Using HSE06@PBE in GPAW 26.7.0, we searched for the biaxial strain in the (0001) plane at which the band gap of MgZnO2 (R-3m) came to 4.39 eV, within 0.01 eV. Before these calculations, all structures had been relaxed with PBEsol. We were able to run the calculations at 0, +0.8, +1.6 and +2.4 % and at no other settings.

The first run, at 0 %, gave 4.46 eV. The value from the first run was too high, and that run had been made at one end of the range of settings. This left only settings on one side, and of these +0.8 % was run next, giving 4.39 eV. This result was close enough to the target of 4.39 eV, and the search was stopped after two runs.